## Screening crystals of two elements by minimum direct gap

Which of 15 crystals of two elements has a minimum direct gap of 1.5 eV, within 0.2 eV? To find out, I calculated the minimum direct gap of the candidates one at a time with B3LYP in VASP. The calculations used crystal structures that had previously been relaxed with r2SCAN.

The mean atomic mass is already known for every candidate and is listed below:

```
candidate             mean atomic mass (u)
CoSi (P2_13)                            44
MgS (P6_3mc)                            28
Mg2Si (antifluorite)                    26
SiTe2 (I-42d)                           94
RuS2 (Pa-3)                             55
SnO2 (P6_222)                           50
WSi2 (P6_222)                           80
AlN (wurtzite)                          20
CO2 (P6_222)                            15
TiO2 (I4_1/amd)                         27
ZnS (P6_3mc)                            49
PbS (rock salt)                        120
CdS (P6_3mc)                            72
SiS2 (I-42d)                            31
GeO2 (P6_222)                           35
```

Earlier results for crystals of two elements show that those with a higher mean atomic mass mostly have a smaller minimum direct gap. I used this to guide the choice of candidates.

For CdS, the first candidate, the result was 2.5 eV. As the value was too high, I moved to SiTe2, whose mean atomic mass of 94 u is higher. It gave 2.7 eV. The result for SiTe2 moved away from the target, against the rule of thumb, so the mean atomic mass is evidently not all that counts. I continued the search nonetheless. As the value was too high, I moved to PbS, whose mean atomic mass of 120 u is higher. It gave 1.5 eV. This crystal is therefore the one sought, found after three runs.